Among 10 crystals of space group P-6m2 that contain silver, one with an elastic constant C33 of 97 GPa ± 7 GPa is to be found. PET-OMat-S calculations in UPET 0.3.1 are made for one candidate at a time. The formation energy of each candidate, known from earlier calculations, is listed in the table below.

```
candidate,formation energy (eV/atom)
AgAuSn2,-0.100
Sr2AgPtAs2,-0.884
Ag3Rh,0.128
Co3Ag,0.246
Sr2AgAuSb2,-0.810
TiAl2Ag,-0.213
AgAu2Bi,0.054
In3Ni6CuAg2,0.080
Mg2In3Ag3,-0.101
Co2CuAg,0.336
```

For crystals of space group P-6m2 that contain silver, earlier results indicate that the elastic constant C33 is mostly higher when the formation energy is higher. This trend was applied when selecting candidates.

1. Co3Ag is calculated first, and its elastic constant C33 comes out as 244 GPa.
2. Too high a value is found, so the search moves to a lower formation energy. For Sr2AgAuSb2, with -0.810 eV/atom, 50 GPa is obtained.
3. With the result below the target, Mg2In3Ag3 is calculated next, as its formation energy of -0.101 eV/atom is higher. This yields 99 GPa.

The target of 97 GPa is met within the tolerance, so this crystal is the one that was looked for.